Search for the biaxial strain in the (111) plane that brings the product of resistivity and mean free path of W (bcc) to 7.96 ×10⁻¹⁶ Ω m², within 0.04 ×10⁻¹⁶ Ω m². The values are calculated with PBEsol in the unnamed plane-wave code. Runs can be made only at -2, -1, 0, +1 and +2 %. Settings in between cannot be run.

A first calculation at +2 % yields 8.35 ×10⁻¹⁶ Ω m². A value that is too high at an end setting leaves one direction open. The search takes that direction. 0 % gives 7.95 ×10⁻¹⁶ Ω m². The tolerance is met. The search stops here. The runs, interpolated, place exactly 7.96 ×10⁻¹⁶ Ω m² near +0.05 %.